Search over 10 crystals of three elements for a transverse speed of sound of 1.65 km/s, within 0.06 km/s. Method: SevenNet-0. Program: SevenNet 0.13.0. One candidate per run. The volume per atom of each candidate is known from earlier calculations. The table lists them.

| candidate | volume per atom (Å³) |
|---|---|
| ZrNi2Sb (P6_3/mmc) | 16.1 |
| Al3CoCu (P3m1) | 14.2 |
| MgHfO3 (Cmce) | 12.4 |
| Mg6InSn (P4/mmm) | 22.8 |
| TiAl2O5 (Cmcm) | 10.5 |
| ScNbFe4 (F-43m) | 13.5 |
| PdPt3Si4 (P2_1/m) | 15.3 |
| ZrHf4Al3 (P-6m2) | 20.2 |
| GeSn5N8 (Pm) | 16.6 |
| V6SnSb (Pm-3) | 15.2 |

For crystals of three elements, earlier results indicate that the transverse speed of sound is mostly lower where the volume per atom is larger. The search uses this to decide which candidate to try.

1. First candidate: V6SnSb, with 2.49 km/s.
2. Too high, so the search moves to a larger volume per atom. GeSn5N8 has 16.6 Å³ and gives 2.51 km/s.
3. The result for GeSn5N8 moved away from the target, against the rule of thumb. So the volume per atom is not all that counts. The search goes on. Since the result is above the target, we pick a crystal with a larger volume per atom, namely ZrHf4Al3 (20.2 Å³). It gives 1.63 km/s.

This is the crystal searched for. The search ends.